## Following the volume per atom of TiN (rock salt) as the biaxial strain in the (110) plane changes, up to the target value

Here the task is to find which biaxial strain in the (110) plane gives TiN (rock salt) a volume per atom of 9.088 Å³, within 0.030 Å³, and LDA calculations in VASP 6.6.1 do the work. Now, runs can be done at -1.5, 0, +1.5 and +3 %, but not at any other setting.

Beginning at −1.5 %, the result is 8.917 Å³. What we have so far is too low. Physics helps here: stretching a crystal usually gives it more volume. Following that, the next setting is +1.5 %, and it gives 9.297 Å³.

Drawing a straight line through the last two points puts the target near −0.2 %, so we go to 0 %, the closest available setting, and get 9.106 Å³. So we have hit the target of 9.088 Å³ within the tolerance, and it took three runs in total.